The task: among 11 crystals of space group I-42d, find one with a band gap of 1.25 eV, give or take 0.10 eV. Each candidate is calculated separately with PBEsol, using Quantum ESPRESSO 7.5. A relaxation with PBE provided the crystal structures for these calculations. We already know the mean atomic mass of every candidate, as listed below.

| candidate | mean atomic mass (u) |
|---|---|
| CuSnP2 | 61.1 |
| InAlN2 | 42.5 |
| ZnGeAs2 | 72.0 |
| CuInS2 | 60.6 |
| MgSiN2 | 20.1 |
| GeSiC2 | 31.2 |
| CuPbP2 | 83.2 |
| La2PbS4 | 87.6 |
| GeSn2N4 | 52.3 |
| LiAgF2 | 38.2 |
| BeSiN2 | 16.3 |

For crystals of space group I-42d, earlier results show the mean atomic mass and the band gap mostly moving in opposite directions, so a higher mean atomic mass suggests a smaller band gap. That guides our choice.

First up is CuPbP2, with a result of 0.00 eV. This is too low, so a crystal with a lower mean atomic mass is chosen next: CuSnP2, with a mean atomic mass of 61.1 u. It gives 0.00 eV. Being below the target, the result points to a lower mean atomic mass. For LiAgF2 (mean atomic mass 38.2 u), the calculation gave 1.21 eV. This crystal meets the target, and we have found it after three runs.